### Screening films that contain aluminium for a target work function

The target is a work function of 4.387 eV within 0.030 eV. Candidates are 13 films that contain aluminium, calculated successively with r2SCAN in the unnamed plane-wave code. From earlier calculations, the candidates have the following mean nearest-neighbour distances:

| candidate | crystal structure | film | mean nearest-neighbour distance (Å) |
|---|---|---|---|
| Al4Cu3Ir2(100) | – | 9 Å, Ir at the surface | 2.37 |
| Al2InNi3Cu3(110) | – | 12 Å, In at the surface | 2.43 |
| TiAl2(010) | Cmmm | 6.1 Å | 2.73 |
| AlAg8(001) | I4/mmm | 4.1 Å | 2.77 |
| Al2NiRu(110) | – | 10 Å, Al at the surface | 2.49 |
| MnAl2Ni(110) | P4/mmm | 9.9 Å | 2.47 |
| AlCo(001) | P2_13 | 11.5 Å | 2.36 |
| ThAlRh(10-10) | P-62m | 6.1 Å | 2.68 |
| ThAl2(11-20) | P6/mmm | 6.6 Å | 2.80 |
| AlCu(11-20) | R-3m | 6.9 Å | 2.53 |
| Al3Ag(110) | P2/c | 14.3 Å | 2.75 |
| AlInBAs3(100) | Imm2 | 5.7 Å | 2.31 |
| Al4In8Cu3Ag3(100) | – | 10 Å, Al at the surface | 2.64 |

Earlier results show that films that contain aluminium with a larger mean nearest-neighbour distance mostly have a smaller work function. The selection follows this trend.

The first candidate, AlCo(001), gives 4.545 eV. This is too high, so a crystal with a larger mean nearest-neighbour distance follows: Al2InNi3Cu3(110) (2.43 Å), giving 4.373 eV. With this result, the crystal matching 4.387 eV is found.